## Choosing among gallium vacancies by defect formation energy

We have 11 gallium vacancies. We look for one with a defect formation energy of 3.70 eV, within 0.20 eV. Each candidate is calculated separately with r2SCAN, using the unnamed code.

From earlier calculations, each candidate has a known outward shift of the neighbours. The table gives them.

\begin{tabular}{lrrr}
\hline
candidate & crystal structure & defect & mean outward shift of neighbours (Å) \\
\hline
Al2Ga2SnO8 & C2/m & Ga vacancy, cell of 38 atoms & 0.17 \\
Ga2SbAs & P-4m2 & Ga vacancy, cell of 31 atoms & -0.27 \\
Ga4In2Sb5As & Pm & Ga vacancy (site 2 of 4), cell of 23 atoms & -0.18 \\
Ti3Ga & P6\_3/mmc & Ga vacancy, cell of 23 atoms & 0.02 \\
ScZrGa2Ge2 & Amm2 & Ga vacancy (site 1 of 2), cell of 35 atoms & -0.05 \\
Nb3Ga & Pm-3n & Ga vacancy, cell of 31 atoms & 0.01 \\
ScGaCu2O4 & P-3m1 & Ga vacancy, cell of 31 atoms & 0.19 \\
GaInSe2 & – & Ga vacancy, sheet, cell of 47 atoms & -0.26 \\
YGa2N3 & P3m1 & Ga vacancy (site 1 of 2), cell of 23 atoms & 0.29 \\
GaInAs2 & Amm2 & Ga vacancy (site 2 of 2), cell of 31 atoms & -0.15 \\
Ga6PN5 & Cm & Ga vacancy (site 2 of 6), cell of 23 atoms & 0.24 \\
\hline
\end{tabular}

To choose, we look at earlier results for gallium vacancies. There, a higher defect formation energy mostly goes with a larger outward shift of the neighbours.

We start with the Ga vacancy in Al2Ga2SnO8. The result is 10.47 eV.

The value is above the target. The next candidate should have a smaller outward shift of the neighbours. We take the Ga vacancy in Ga2SbAs, whose outward shift of the neighbours is −0.27 Å. The result is 2.64 eV.

By a linear estimate, the target needs an outward shift of the neighbours of about −0.21 Å. The nearest crystal left is the Ga vacancy in Ga4In2Sb5As, with −0.18 Å. Its value is 2.58 eV.

For the Ga vacancy in Ga4In2Sb5As the value moved the wrong way. The rule of thumb fails here. The outward shift of the neighbours alone does not decide the result. We continue. We are too low. A crystal with a larger outward shift of the neighbours should help. The Ga vacancy in GaInAs2 has −0.15 Å and gives 3.70 eV.

This matches the target of 3.70 eV, so this crystal is the answer.